The question is at which share of Nb replaced by Ta the maximum zone-centre vibration frequency of NbP (I4_1md) reaches 390.8 cm⁻¹, within 1.0 cm⁻¹. Calculations with PET-OMAD-S in UPET answer it. Each run must use one of the settings 0, 25, 50, 75 and 100 %.

Run one is at 0 %. It gives 384.1 cm⁻¹. The opening run used the extreme setting at one end. Its value lay below the target. The remaining candidates all lie on one side of it. Of these, 50 % comes next. It yields 396.8 cm⁻¹. A linear estimate from the last two runs puts the target near 26 %. The run is made at 25 %, the closest setting. The result is 390.8 cm⁻¹. This is close enough to the target. No further runs are needed.